Which of 14 crystals of space group P-43m has a transverse speed of sound of 4.11 km/s, within 0.10 km/s? To find out, we calculate the transverse speed of sound with PBEsol in VASP 6.6.1, one candidate at a time. We begin with what earlier calculations tell us: the volume per atom of every candidate, shown in the table below.

```
candidate,volume per atom (Å³)
Cu3AgCl4,20.098
TiSi3C4,10.984
Si4Ge3C,17.925
Cu3PSe4,20.209
AlB3As4,15.893
Mg4Ag3AuSb4,22.524
Li4Mg4BiAs3,20.864
AlGa3P4,20.197
Sc4NiPd3Sb4,20.190
Ga4As3N,19.365
Sc3AlN4,13.254
Cs4SeS4,36.759
Al3InAs4,24.105
Na3CaLuSe4,29.510
```

Our choice was guided by earlier results for crystals of space group P-43m, which show that those with a larger volume per atom mostly have a lower transverse speed of sound.

First we calculate Li4Mg4BiAs3, which gives 2.96 km/s. That is too low. The next candidate should have a smaller volume per atom, so we choose AlB3As4, with 15.893 Å³, and obtain 4.20 km/s. That matches the target of 4.11 km/s, and so this crystal is the one sought. The search took two runs in total.